The question considered here is which pressure gives TaSe2 (R3m) a lattice parameter c of 18.929 Å, to within 0.060 Å. It is answered with rVV10 calculations carried out in the unnamed plane-wave code. The set of settings at which calculations were possible is limited to 0, 2, 4, 6 and 8 GPa.

The search begins at 0 GPa, where the value obtained is 19.438 Å. The search has so far produced a value that is too high. As pressure usually shortens the lattice parameters, the next run is made at 4 GPa, which returns 18.598 Å. On a linear estimate from the last two points, the target should be reached at roughly 2.4 GPa. At 2 GPa, the nearest setting available, the calculation gives 18.932 Å. With this result inside the tolerance, the search is complete after three runs.